The share of Cu replaced by Ag at which the lattice parameter c of CuRu (R-3m) reaches 13.7450 Å, within 0.0600 Å, was sought by calculations at the PBEsol level with GPAW 26.7.0. For this search, computations are limited to the settings 0, 25, 50, 75 and 100 %.

Initially, 0 % was used, and 12.8185 Å was obtained. A value below the target was obtained in the first run, which used a setting at one end of the range. The search is therefore continued on the one remaining side, with 50 %. The result is 13.4915 Å.

A linear estimate from the two most recent runs gives about 69 %. Since 75 % is the nearest available setting, it was used. The result was 13.7469 Å. This lies within the tolerance, and the search is ended.